# A target maximum zone-centre phonon frequency without LO shift among crystals of four elements

Using PET-MAD-S 1.6 in UPET 0.3.1, we calculate the maximum zone-centre phonon frequency without LO shift of 11 crystals of four elements one at a time until one comes to 486 cm⁻¹, within 30 cm⁻¹.

For reference, the table below lists the mean nearest-neighbour distance of every candidate, taken from earlier calculations.

```
candidate	structure	mean nearest-neighbour distance (Å)
TiTaMoSi6	P2	2.5335
AlGa3Sb2P2	P3m1	2.4617
Si3Ge2PbC2	Pmm2	2.0851
GaIn2AsP2	P-3m1	2.6863
La2Pd3IrPb4	P4mm	2.8380
YAlIn2N4	Cm	2.0404
Cd2HgSeS2	Imm2	2.5691
Cs2TlWF6	Fm-3m	2.3546
Cs2Mg2SbP	P4mm	3.0742
ReWMo2O12	Imm2	1.7957
Na6LiCuS4	C2/m	2.4918
```

Among crystals of four elements, a larger mean nearest-neighbour distance has mostly gone together with a lower maximum zone-centre phonon frequency without LO shift in earlier results, and we use this to choose.

Our first choice is AlGa3Sb2P2. Its maximum zone-centre phonon frequency without LO shift is 427 cm⁻¹.

To bring the value up, we pick Cs2TlWF6, whose mean nearest-neighbour distance of 2.3546 Å is smaller. This yields 498 cm⁻¹.

The result for Cs2TlWF6, 498 cm⁻¹, lies within the tolerance, so we stop here.